**The share of N replaced by As that gives BN (zinc blende) a chosen lattice parameter a**

The question here is at which share of N replaced by As the lattice parameter a of BN (zinc blende) reaches 4.7503 Å, within 0.0600 Å. It is answered with PBEsol calculations in Quantum ESPRESSO 7.5. For this question the available runs cover 0, 25, 50, 75 and 100 % only.

The search begins at 50 %, where the result is 4.2311 Å. Since the result is too low and one run cannot indicate the direction, 100 % is tried next, with the result 4.7805 Å. The value is close enough to the target of 4.7503 Å, which ends the search after two runs. Exactly 4.7503 Å would correspond, by interpolation between the runs, to about 97.3 %.